### Searching films that contain aluminium for a crystal with the wanted ionisation energy

You want to know which of 14 films that contain aluminium comes to an ionisation energy of 5.918 eV, give or take 0.030 eV. I work through them one at a time with HSE06@PBE in GPAW. The geometries are those relaxed with r2SCAN, a separate step with another method.

We already have the band gap for every candidate from earlier calculations. They are:

| candidate | crystal structure | film | band gap (eV) |
|---|---|---|---|
| AlGa3As3P(010) | Cm | 4.0 Å | 2.440 |
| AlIn2Sb3(100) | I-4m2 | 9.2 Å | 1.315 |
| AlGa3As2P2(010) | Cm | 9.8 Å | 1.544 |
| AlInO3(10-10) | P6_3/mmc | 5.7 Å | 3.157 |
| AlGaAsP(11-20) | P3m1 | 9.8 Å | 2.048 |
| AlIn2As3(100) | I-4m2 | 6.3 Å | 0.934 |
| Al2AsP(11-20) | R3m | 5.9 Å | 1.054 |
| Al3AsPN(010) | Imm2 | 7.4 Å | 1.520 |
| AlSb(110) | – | 9 Å, Sb at the surface | 1.376 |
| AlGa2As2P(010) | Imm2 | 7.9 Å | 1.775 |
| Al5SbAs3P(010) | Cm | 6.1 Å | 0.855 |
| AlGa2As3(100) | Imm2 | 10.0 Å | 1.404 |
| AlGa4P5(100) | Imm2 | 7.8 Å | 2.011 |
| Al5GaSb6(010) | Cm | 19.8 Å | 1.234 |

For films that contain aluminium, earlier results show the band gap and the ionisation energy mostly rising together. I use this to pick the next candidate.

AlGa2As3(100) goes first, at 5.447 eV. That is too low, so I take a crystal with a larger band gap next: AlGa4P5(100), whose band gap is 2.011 eV. It gives 5.900 eV. This meets the target 5.918 eV within the tolerance, and the search ends with this crystal.